## Target Fermi velocity for TaNbSi2 (R-3m): search over pressure

This search targets a Fermi velocity of 5.49 ×10⁵ m/s, within 0.01 ×10⁵ m/s, for TaNbSi2 (R-3m), varying the pressure. All runs use r2SCAN in GPAW. Calculations are available only at the following settings: 0, 4, 8 and 12 GPa.

The first run, at 0 GPa, gives 5.21 ×10⁵ m/s. The first run used the extreme setting at one end of the available range, and its value was already too low. Only settings on one side of it could therefore raise the value, and the next run used 4 GPa, which gave 5.31 ×10⁵ m/s.

A straight line through the last two runs reaches the target at about 11.2 GPa. The nearest available setting is 12 GPa, which gives 5.49 ×10⁵ m/s. The deviation from the target is within the tolerance. The search therefore ends.